The task is to find a crystal with an effective electron mass of 0.530 mₑ among 13 single layers. A result within 0.030 mₑ counts. We run PBEsol in FLEUR, one candidate at a time. The crystal structures were relaxed beforehand, with r2SCAN. The table below lists the minimum direct gap for each candidate. These values come from earlier calculations.

```
candidate	minimum direct gap (eV)
CaI2	4.36
BN	4.65
AlCl3	5.56
PdS2	1.65
ScGeBiS4	1.33
PbI2	2.79
ScGeBiSe4	1.14
Al2TeSe	1.87
CdF2	3.84
In2TeSe	1.12
BaIn2Te4	0.77
GaN	2.57
GaInTe2	1.31
```

We can use a trend seen in single layers. Those with a larger minimum direct gap mostly have a larger effective electron mass. Candidate one is In2TeSe, with a result of 0.170 mₑ. To bring the value up, the next candidate has a larger minimum direct gap: PbI2 (2.79 eV). The result is 0.266 mₑ. Since the value is too low, a crystal with a larger minimum direct gap is chosen next. This is CdF2, with 3.84 eV, and it gives 0.550 mₑ. This crystal is the one we were looking for.